**Dependence of the band gap of WMoS4 (P-6m2) on the biaxial strain in the (0001) plane**

For WMoS4 (P-6m2), the biaxial strain in the (0001) plane is varied until the calculated band gap equals 0.637 eV within 0.040 eV. All runs use PBE+D3(BJ) in GPAW 26.7.0. Calculations are available only at the settings -2, -1, 0, +1 and +2 %.

The initial run is made at 0 % and gives 0.792 eV.
The first result exceeds the target. To learn which way the value changes, a second run is made at -2 %, and it yields 0.839 eV.
Since the previous step led away from the target, the next setting, +1 %, lies on the opposite side. The result is 0.755 eV.
The value moved toward the target without reaching it. Continuing in the same direction, a run at +2 % gives 0.571 eV.
No setting satisfies the tolerance in this case. The results for +1 % and +2 %, which are neighbours among the available settings, bracket the target of 0.637 eV without either coming close enough. The best of them is +2 %, with 0.571 eV. On a straight line between the two results, the target corresponds to about +1.6 %.